# Crystals that contain boron with a prescribed formation energy

Which of the 11 crystals that contain boron has a formation energy of -1.44 eV/atom, within 0.06 eV/atom, is found by calculating candidates in turn with r2SCAN+rVV10 in VASP 6.6.1.

The table gives the volume per atom of the candidates, taken from earlier calculations.

| candidate | structure | volume per atom (Å³) |
|---|---|---|
| GaBN2 | Pmm2 | 11.13 |
| Ga3B3SbN5 | P3m1 | 10.60 |
| GaBP2 | P-3m1 | 14.36 |
| AlBPN | Cm | 12.67 |
| BN | wurtzite | 5.90 |
| AlB2N3 | Fmm2 | 9.99 |
| In3B3P2N4 | P3m1 | 12.81 |
| BN | P-6m2 | 8.78 |
| ScBN2 | Pmm2 | 10.29 |
| InBP2 | P-4m2 | 17.69 |
| B2Se3 | P3_121 | 21.36 |

For crystals that contain boron, earlier results indicate that the formation energy is mostly higher where the volume per atom is larger. The choice of candidates follows this trend. The first candidate is AlBPN. Its formation energy comes out at -0.48 eV/atom. Too high, so a smaller volume per atom is chosen: BN (wurtzite), at 5.90 Å³. Result: -1.41 eV/atom. This crystal meets the target -1.44 eV/atom within the tolerance, so it is the one sought. The search ends after two runs.